We look for the strain along [001] under uniaxial stress that brings the volume per atom of ZrTiO4 (Cmmm) to 11.651 Å³, with a tolerance of 0.008 Å³, using PBEsol calculations in VASP 6.6.1. The set of available settings is limited to -1.5, 0, +1.5 and +3 %.

Starting at 0 %, we obtain 11.547 Å³. At this stage the value is too low. We know that stretching a crystal usually gives it more volume, so we move to +3 % and obtain 11.655 Å³.

As this falls within the tolerance, we stop the search, having made two runs in total. If we interpolate between the runs, exactly 11.651 Å³ corresponds to about +2.89 %.